**Minimum direct gap of TaCuS3 (Pnma) as a function of biaxial strain in the (001) plane**

The biaxial strain in the (001) plane at which the minimum direct gap of TaCuS3 (Pnma) equals 0.478 eV, to within 0.007 eV, is found by calculations in VASP with PBEsol. Admissible settings: 0, +0.5, +1 and +1.5 %. No intermediate values can be computed.

At 0 %, the first run yields 0.345 eV.

The first run used a setting at one end of the range, and its value was too low. Only settings on one side remain, so the next run uses +0.5 %. It gives 0.391 eV.

Fitting a straight line to the last two runs gives roughly +1.45 %. The closest setting is +1.5 %, where the value is 0.478 eV.

This meets the target 0.478 eV within the tolerance. The search ends, having taken three runs.